Among 13 crystals of space group R3m, the one with a volume per atom of 26.873 Å³ is to be found, to within 0.800 Å³. The candidates are calculated one at a time in Quantum ESPRESSO 7.5 with PBEsol.

For all candidates, the mean atomic mass is known in advance. It is given in the table below.

| candidate | mean atomic mass (u) |
|---|---|
| ZnBe3Se2S2 | 39.31 |
| Co2Ni2RuSi10 | 41.14 |
| Ge4SnTe5 | 104.72 |
| Si3Ge | 39.22 |
| HfSi2N4 | 41.53 |
| BeCd3SeS3 | 65.17 |
| ZnIrAs2 | 101.86 |
| Ti2Ta2NbC5 | 61.06 |
| KTiSe2 | 61.23 |
| Si6SnC | 37.40 |
| Hg2AsBr | 139.00 |
| InBBi2 | 135.90 |
| AgInTe2 | 119.47 |

Among crystals of space group R3m, a higher mean atomic mass has mostly been found together with a larger volume per atom in earlier results. The search is guided by this rule. The calculation is first made for Ti2Ta2NbC5, giving 10.555 Å³. This result is too low, so a crystal with a higher mean atomic mass is chosen next: Hg2AsBr, whose mean atomic mass is 139.00 u. It gives 31.311 Å³. A linear estimate from the last two results gives a mean atomic mass of about 122.34 u for the target. Among those left, AgInTe2 is nearest with 119.47 u. It gives 33.254 Å³. With AgInTe2, the search has moved away from the target, contrary to the rule of thumb. Mean atomic mass is thus only a rough guide, and further candidates are tried. A lower mean atomic mass should bring the value down, so ZnIrAs2 is chosen, with 101.86 u. Its result is 21.201 Å³. If a straight line is drawn through the last two results, the target is expected at a mean atomic mass of about 110.15 u. The closest candidate left is Ge4SnTe5 (104.72 u), for which 27.080 Å³ is obtained. This crystal is therefore the one that was looked for, and the search is complete.